Search over biaxial strain in the (100) plane for a wanted density of Ti2Pb4Sb2O13 (Imm2)

At which biaxial strain in the (100) plane would the density of Ti2Pb4Sb2O13 (Imm2) come to 7.61 g/cm³, within 0.02 g/cm³? This was determined by PBE calculations in VASP. Only the settings -1.5, -0.75, 0, +0.75 and +1.5 % were available for the runs.

Starting at 0 %, the calculated value was 7.77 g/cm³. Because stretching a crystal usually lowers its density, a result that was too high indicated which side to search next. The workflow ran +1.5 % and obtained 7.61 g/cm³. This met the tolerance, and no further runs were needed. In total, two runs were made.